Screening crystals of space group Pm for a target minimum direct gap

The search covers 14 crystals of space group Pm. Sought: a minimum direct gap of 1.70 eV within 0.10 eV, calculated with mBJ in VASP, one candidate per run. The crystal structures were relaxed beforehand with PBE. Listed below, the mean atomic mass of every candidate, known beforehand.

| candidate | mean atomic mass (u) |
|---|---|
| Mg3Zn4CdS8 | 44.0 |
| HfSi2Ge3N8 | 40.3 |
| Si4GeSnN8 | 29.7 |
| Mg3Zn4CdSe8 | 67.4 |
| ScGa2BN4 | 31.4 |
| Mg3Zn4CdTe8 | 91.7 |
| Si5GeN8 | 23.2 |
| MgSnO2 | 43.8 |
| CdSnO2 | 65.8 |
| GaIn5P6 | 69.1 |
| Mg3Zn4CdO8 | 35.9 |
| MgCd5Te3S3 | 88.8 |
| AlBP2 | 24.9 |
| Al3BN4 | 18.5 |

Earlier results for crystals of space group Pm show that a higher mean atomic mass mostly goes with a smaller minimum direct gap. This guides the choice of the next candidate.

Starting with Si5GeN8, the minimum direct gap comes out as 5.17 eV.

The result is too high. The next candidate is MgCd5Te3S3, with a higher mean atomic mass of 88.8 u. It gives 1.77 eV.

The target was 1.70 eV, and this crystal meets it. Search stopped after two runs.